## Locating a specified mean nearest-neighbour distance among crystals that contain arsenic

The task is to find which of 12 crystals that contain arsenic has a mean nearest-neighbour distance of 2.639 Å, within 0.030 Å. The mean nearest-neighbour distance is calculated for one candidate at a time with PBE in VASP.

Each candidate's mean atomic mass is available in advance and appears in the table below.

\begin{tabular}{lrr}
\hline
candidate & structure & mean atomic mass (u) \\
\hline
In4SbAs2P & Amm2 & 95.23 \\
Ca3Hg3As2P & P-6 & 100.31 \\
Ga6As3PN2 & P31m & 58.51 \\
Sr2Hf2Pb2As & Cc & 145.93 \\
Na4VSbAs4 & I222 & 56.44 \\
LaCoAsO & P4/nmm & 72.19 \\
AgAs2 & Pa-3 & 85.90 \\
AlIn2As2P & P3m1 & 72.91 \\
GaIn3As2N2 & R3m & 74.01 \\
Al3GaAs3P & R3m & 50.80 \\
Al12SbAs2P9 & Cm & 36.42 \\
MgGeAsP & R3m & 50.71 \\
\hline
\end{tabular}

Earlier results for crystals that contain arsenic show that those with a higher mean atomic mass mostly have a larger mean nearest-neighbour distance. The search uses this to choose the next candidate.

The search starts with MgGeAsP, which gives 2.451 Å. Since the value is below the target, a crystal with a higher mean atomic mass is chosen next. This is GaIn3As2N2, at 74.01 u, and it gives 2.283 Å. Contrary to the rule of thumb, GaIn3As2N2 lies further from the target, which shows that mean atomic mass alone does not decide. The search goes on. With the value too low, Ca3Hg3As2P follows, with a higher mean atomic mass of 100.31 u. It yields 2.974 Å. From the last two results, a linear estimate puts the target at about 87.56 u in mean atomic mass. Among those left, AgAs2 is nearest at 85.90 u, and its result is 2.517 Å. The linear estimate from the last two results is a mean atomic mass of about 89.75 u. The closest remaining candidate is In4SbAs2P, with 95.23 u. It gives 2.657 Å. The value meets the target 2.639 Å within the tolerance, so this crystal is the result of the search.